For PbS (rock salt), the thickness of a film with (110) faces was sought at which the electron affinity equalled 3.387 eV to within 0.030 eV. The electron affinity was calculated with PBEsol using Quantum ESPRESSO 7.5. The calculations were restricted to 4.2, 8.3, 12.5 and 16.7 Å, and no other settings were available.

A first calculation was carried out at 16.7 Å and gave 3.745 eV. Because the opening run sat at an extreme of the range and its result exceeded the target, the search continued from the one side left open. Setting 12.5 Å was tried next and yielded 3.608 eV. The change was in the right direction but insufficient, so the setting was moved on to 8.3 Å, which gave 3.390 eV. The value was within the tolerance, so the search concluded after three runs.